### Tuning the minimum direct gap of WTe2 (P6_3/mmc) by number of layers

The aim is to find the number of layers that gives WTe2 (P6_3/mmc) a minimum direct gap of 1.092 eV, to within 0.005 eV. Runs with PBE in SIESTA 5.4.2 settle the question. The structures used here come from an earlier relaxation with rev-vdW-DF2. Runs are available only at the following settings: 1, 2, 3 and 4 layers.

The search starts at 4 layers, which gives 1.056 eV. Since the first value, taken at one end of the available settings, was too low, the remaining candidates all lie on a single side. Next comes 2 layers, and it gives 1.092 eV. That is within the tolerance, so the search ends here.